At which pressure does the mean nearest-neighbour distance of ZrN (rock salt) come to 2.2705 Å, within 0.0010 Å? I answered this with PBEsol calculations in VASP 6.6.1. The settings are limited to 0, 2.5, 5 and 7.5 GPa, so any run has to use one of them.

At 0 GPa, the first run gave 2.2772 Å.

At this point the result was too high. It is known that pressure usually brings the atoms closer together, and that told me which side to search on. The next setting was 2.5 GPa, with a result of 2.2703 Å.

Since this lies within the tolerance, no further runs were needed. The search took two runs in total.

Exactly 2.2705 Å would be reached at about 2.43 GPa, by interpolation between the runs.